# Finding the strain along [010] under uniaxial stress that gives B5P4N (Cm) a chosen volume per atom

The question here is at which strain along [010] under uniaxial stress the volume per atom of B5P4N (Cm) reaches 10.581 Å³, to within 0.010 Å³. We answer it with GFN1-xTB calculations in tblite 0.8.0. Keep in mind that the search is limited to the settings -3, -2, -1 and 0 %, because runs can only be carried out at these.

To start, we try -2 %, which gives 10.472 Å³. The result so far is too low. Since stretching a crystal usually gives it more volume, the next setting should lie on the side that corrects this, so we ran 0 %, which gave 10.619 Å³. The results at -2 % and 0 % bracket the target. A run at -1 %, between the two, gives 10.546 Å³. We were not able to reach the target within the tolerance. It lies between the results for -1 % and 0 %, two neighbouring settings, and no setting exists between them. The best we can report is -1 %, with 10.546 Å³. A linear estimate places the target of 10.581 Å³ at about -0.5 %.

For reference, all of these runs are collected in the following table, in the order they were carried out.

```
strain (%)  volume per atom (Å³)
-2                        10.472
0                         10.619
-1                        10.546
```